The aim is to find the number of layers at which the band gap of HgI2 (P4_2/nmc) comes to 2.4 eV, within 0.1 eV, using r2SCAN+D3(BJ) calculations in GPAW 26.7.0. The accessible settings are limited to 1, 2, 3 and 5 layers, and no intermediate values can be run.

Starting at 3 layers, the result is 1.8 eV. To find the direction, a second run is made at 1 layer, because the first value is too low. The result is 2.3 eV. This meets the target of 2.4 eV within the tolerance, and no further runs are needed after two runs.